Target for this series: a uniaxial stress of 0.452 GPa for Zn2SeS (P3m1), within 0.100 GPa, by adjusting the strain along [0001] under uniaxial stress. Calculations are done with MACE-MPA-0 in MACE. Calculations could be carried out only at the following settings: -1, -0.5, +0.5 and +1 %.

The series began at +1 %, with a result of 1.011 GPa.

The present result is too high, and because more stretching needs more tensile stress, the appropriate side of the range is clear. The next run, at +0.5 %, returned 0.499 GPa. The result agrees with the target of 0.452 GPa within the tolerance, so no further runs are needed. The search took two runs.